Searching among crystals that contain oxygen for a given elastic constant C11

Using SevenNet-0 in SevenNet, we calculate the elastic constant C11 of 12 crystals that contain oxygen one at a time until one reaches 285 GPa, within 9 GPa.

Earlier calculations provide the formation energy for each of the candidates, which we collect in the table below.

| candidate | formation energy (eV/atom) |
|---|---|
| GaBi3O6 (R3) | -1.337 |
| BaNaTi2O6 (P4/mmm) | -2.693 |
| Au5Pb2O6 (P-31m) | -0.339 |
| MgO (zinc blende) | -2.630 |
| MgTiO3 (R32) | -2.955 |
| SiPbB2O6 (R-3) | -2.255 |
| Ba6SnPbO2 (Fm-3m) | -1.455 |
| Ca2NbSnO6 (P4/mmm) | -2.393 |
| NaLaZr2O6 (P4/mmm) | -3.119 |
| LaTiAl2O6 (P4/mmm) | -2.827 |
| MgZnGeSnO6 (R3) | -1.852 |
| ZrSiGeSnO8 (I-4m2) | -2.316 |

To decide which candidate to try, we rely on earlier results for crystals that contain oxygen, in which those with a higher formation energy mostly have a lower elastic constant C11.

Ca2NbSnO6 is calculated first, and its elastic constant C11 is 226 GPa. The result is too low, so we pick MgTiO3, which has a lower formation energy of -2.955 eV/atom. Its calculation gives 261 GPa. That is too low, so the next candidate should have a lower formation energy: NaLaZr2O6, with -3.119 eV/atom, which gives 286 GPa. We have therefore found the crystal in question and can stop here.